Target: a basal-plane Drude plasma energy of 9.73 eV for Sn (I4_1/amd), within 0.02 eV. The setting varied is pressure, and the basal-plane Drude plasma energy is calculated with PBEsol using VASP 6.6.1. Runs are available only at 0, 2, 4, 6 and 8 GPa.

A first calculation at 0 GPa returns 9.48 eV.

Too low at the extreme setting means every candidate left lies on one side of it. The next run uses 2 GPa and returns 9.63 eV.

On a linear estimate the target lies at about 3.3 GPa. Running at the nearest available setting, 4 GPa, yields 9.73 eV.

That is within tolerance of the target, so the search stops here.